We sought the share of B replaced by C at which the lattice parameter c of Cr2B (I4/mcm) reaches 4.5457 Å, within 0.0100 Å, using r2SCAN-L calculations in VASP. Runs can be carried out only at 0, 25, 50, 75 and 100 %, with no intermediate settings.

We began at 75 %, which yields 4.4176 Å. This is too low, and since a single run does not show which direction to take, a second run was made at 25 %, giving 4.2583 Å. The value moved away from the target. Going in the opposite direction, to 100 %, gives 4.5425 Å. The target is met at 100 %, where we obtain 4.5425 Å, after a total of three runs.